**Selecting among crystals that contain oxygen by Debye temperature**

The aim here is to find which of 9 crystals that contain oxygen has a Debye temperature of 323.77 K within 10.00 K, calculating the Debye temperature with PBEsol in the unnamed plane-wave code for one candidate at a time.

The mean atomic mass, already known for each candidate, is listed in the following table.

| candidate | mean atomic mass (u) |
|---|---|
| SrTiO3 (I4/mcm) | 37 |
| WO3 (P4/nmm) | 58 |
| La2Si2O7 (P2_1/m) | 41 |
| MgZn2O3 (P3m1) | 34 |
| Ba2FeBiO6 (Fm-3m) | 64 |
| Ca2TiFeO6 (P4/mmm) | 28 |
| ScNbO4 (P2/c) | 34 |
| Cd2SO (P4/mmm) | 68 |
| BaInIO2 (Cmcm) | 82 |

Among crystals that contain oxygen, a higher mean atomic mass has mostly gone along with a lower Debye temperature in earlier results, which served as a guide in this search.

1. The first candidate is SrTiO3, whose Debye temperature comes out as 636.12 K.
2. Being too high, the result leads to Cd2SO, a candidate with a higher mean atomic mass of 68 u. Its calculation gives 324.08 K.

This is the crystal that was sought, and the search ends here.